At which thickness of a film with (101) faces does Zr2Ni (I4/mcm) reach a mean nearest-neighbour distance of 2.5858 Å, within 0.0009 Å? We answer that by running PBEsol calculations in GPAW. We can only run it at 4, 6, 8 and 10 Å, so those are the settings to pick from.

We start at 10 Å and get 2.6056 Å. Too high on the first try, and that was at the end of the range, so there is nothing further in that direction. We go to 6 Å, which comes out at 2.5855 Å. This is close enough to 2.5858 Å, within the tolerance, so the search is done after two runs.